For Ag3PO4 (C2/c), the biaxial strain in the (010) plane is varied until the in-plane stress comes to -1.282 GPa within 0.100 GPa. Runs use VASP 6.6.1 with PBE. Calculations can be run at -2, -1, +1 and +2 % and at no other settings.

Run 1 at +1 %: 0.599 GPa. The current value is too high. Since more stretching needs more tensile stress, the next run uses -2 %, which gives -1.217 GPa. That is close enough to -1.282 GPa, and no further runs are made.